### Locating a wanted band gap among crystals that contain nitrogen

This entry searches 13 crystals that contain nitrogen for a band gap of 4.332 eV within 0.200 eV, calculating one candidate at a time by r2SCAN+D3(BJ) in GPAW. The following table collects the volumes per atom of the candidates, taken from earlier calculations.

| candidate | volume per atom (Å³) |
|---|---|
| In4PN3 (P-43m) | 17.6 |
| Ba2N (R-3m) | 35.3 |
| Al2PN (P3m1) | 14.8 |
| AlBN2 (Pmm2) | 11.6 |
| AgSe2N (Imm2) | 20.0 |
| GaN (NiAs type) | 9.6 |
| CaMg2SbN (P4/mmm) | 18.3 |
| CaMg2AsN (P4/mmm) | 16.8 |
| GaBPN (P-6m2) | 15.4 |
| AlB5N6 (P-62m) | 9.4 |
| AlN (rock salt) | 8.2 |
| MgGeN2 (P3m1) | 11.8 |
| B2PN (P-6m2) | 13.2 |

In earlier results for crystals that contain nitrogen, crystals with a larger volume per atom mostly had a smaller band gap. I rely on this when picking the next candidate.

The first candidate is GaN, and its band gap comes out as 1.824 eV. Too low. I therefore pick AlN, whose volume per atom is smaller at 8.2 Å³, and obtain 5.545 eV. The value exceeds the target. Next comes AlB5N6, with a larger volume per atom of 9.4 Å³, and it gives 4.435 eV. This is the crystal I was looking for.